We want to find the biaxial strain in the (001) plane at which Mg4CuSe5 (I4/mmm) has a density of 4.528 g/cm³, give or take 0.007 g/cm³. To find it, we run PET-OMat-S calculations in UPET. The available settings are limited to -0.75, 0, +0.75 and +1.5 %.

The first calculation is done at 0 %. It comes out at 4.579 g/cm³.

Our current value is too high, and stretching a crystal usually lowers its density. The search therefore moves to +0.75 %, which gives 4.533 g/cm³. This is close enough to the target, and no further runs are needed.